The pressure is varied until the lattice parameter c of Ge2C3 (R3m) comes to 46.2331 Å, within 0.0900 Å. The runs use rVV10 in the unnamed plane-wave code. The available settings are 0, 2, 4, 6 and 8 GPa, and no others can be run.

The search starts at 2 GPa. The result is 46.7454 Å. The current result is too high, and pressure usually shortens the lattice parameters. The search therefore continues with 6 GPa, which gives 45.8800 Å. By a linear estimate from the last two runs, the target lies at about 4.4 GPa. The next run uses the nearest setting, 4 GPa, and gives 46.1913 Å. This result is close enough to the target, so no further run is needed.